A crystal with a given elastic constant C11 among crystals of four elements

This section looks for an elastic constant C11 of 282 GPa among 14 crystals of four elements, with a tolerance of 10 GPa. Calculations use PET-MAD-S 1.6 in UPET and are done one by one.

Earlier calculations give the mean nearest-neighbour distance for each candidate. These values are listed below.

```
candidate    structure  mean nearest-neighbour distance (Å)
Li2WGeO6          P4/m                               1.9728
Li4CuAgP2          R3m                               2.5123
RbPb2PBr2        P-6m2                               3.1519
CaLiInF6         P-31c                               2.0619
Be2Cd2HgSe5       P3m1                               2.4274
Ge3Sn3P6N2         P-6                               2.1364
AlGa2As2N         P3m1                               2.1969
CsGeI2Br        P4/mmm                               3.1099
Al2Ga3InN6        P3m1                               1.9365
La2AsClF2         P4mm                               2.6955
LiTa2InN4        I-4m2                               2.1737
ZnCu2GeSe4         I-4                               2.4095
PdPtPbSb          P3m1                               2.7585
Zn4TeSe2S         P3m1                               2.4358
```

For crystals of four elements, a larger mean nearest-neighbour distance mostly goes with a lower elastic constant C11. The choice of candidate follows this.

We start with Li4CuAgP2, which gives 122 GPa.

The result falls short of the target. We move to CaLiInF6, with a smaller mean nearest-neighbour distance of 2.0619 Å, and get 97 GPa.

For CaLiInF6, the value moved the wrong way. The mean nearest-neighbour distance is therefore not the only factor. The search goes on. To bring the value up, a crystal with a smaller mean nearest-neighbour distance is chosen. This is Al2Ga3InN6 (1.9365 Å), which gives 325 GPa.

Drawing a straight line through the last two results gives a mean nearest-neighbour distance near 1.9602 Å. Next is Li2WGeO6, with 1.9728 Å. It gives 281 GPa.

This meets the target of 282 GPa. The search ends here.